Selecting from crystals of three elements a crystal with a wanted transverse speed of sound

Exercise: which of 10 crystals of three elements has a transverse speed of sound of 1.942 km/s, within 0.100 km/s? The transverse speed of sound is calculated with optB88-vdW in VASP 6.6.1, one candidate at a time.

For each candidate, the mean atomic mass is given:

| candidate | mean atomic mass (u) |
|---|---|
| LiAlAg2 (Heusler) | 62 |
| TaAlRu2 (Heusler) | 103 |
| NbNiSi (half-Heusler) | 60 |
| Al4PN3 (P-43m) | 23 |
| TaNbW2 (Heusler) | 160 |
| GeCO4 (I-4) | 25 |
| HfPtSi (half-Heusler) | 134 |
| Pb3SeS2 (P-3m1) | 127 |
| GaBP2 (P-4m2) | 36 |
| Sr3PbO (Pm-3m) | 97 |

Earlier results for crystals of three elements show mean atomic mass and transverse speed of sound mostly moving in opposite directions: a higher mean atomic mass, a lower transverse speed of sound. The next candidate is chosen accordingly.

1. The search begins with LiAlAg2, giving 2.219 km/s.
2. Since the value is too high, Sr3PbO follows, its mean atomic mass being higher at 97 u. It yields 2.518 km/s.
3. The value for Sr3PbO is further off than before, against the rule of thumb. Mean atomic mass is not all that matters, and the search continues. To bring the value down, we choose a higher mean atomic mass. Pb3SeS2 has 127 u and gives 2.002 km/s.

The search ends here: this crystal is the one sought, after three runs.